The question is at what strain along [100] under uniaxial stress the uniaxial stress of Ta3SbO10 (Pm) reaches −0.37 GPa, to within 0.04 GPa. It is answered by calculations with MACE-MPA-0 in MACE. Runs can only be done at -1.6, -0.8, +0.8 and +1.6 %. Nothing in between is available.

The first run, at +0.8 %, gives 0.18 GPa. Because more stretching needs more tensile stress, and the current value is too high, −0.8 % is the setting to try next. It gives −0.19 GPa. A straight line through the last two runs reaches the target at about −1.58 %. The nearest setting available is −1.6 %, which gives −0.35 GPa. That is within the tolerance of the target, so the search stops here after three runs.